Search among crystals that contain silver for a chosen longitudinal speed of sound

Among 9 crystals that contain silver, one is sought whose longitudinal speed of sound lies within 0.08 km/s of 4.94 km/s. Candidates are calculated one after the other, using MACE-MPA-0 in MACE 0.3.16.

The mean atomic mass of each candidate is already known and listed below.

| candidate | structure | mean atomic mass (u) |
|---|---|---|
| Co3Ag | Cu3Au type | 71 |
| HfAg5Sn2 | Pmm2 | 119 |
| Al2NiAg | R3m | 55 |
| ScZrAgHg5 | Amm2 | 156 |
| LiGa2Ag | P2/m | 64 |
| CoAgSn2 | P-3m1 | 101 |
| Mg2ZnCdAgAu | P-6m2 | 89 |
| CuAg2Sn | I-4m2 | 99 |
| AgAu3Sn4 | Pmma | 147 |

Earlier results for crystals that contain silver show that a higher mean atomic mass mostly goes with a lower longitudinal speed of sound. This guides the choice of candidates.

The first candidate is Mg2ZnCdAgAu. Its longitudinal speed of sound comes out at 3.40 km/s. The value falls short. Moving to a lower mean atomic mass, the next candidate is Al2NiAg (55 u). It gives 4.95 km/s. The search ends with this crystal, after two runs. Its result is within the tolerance.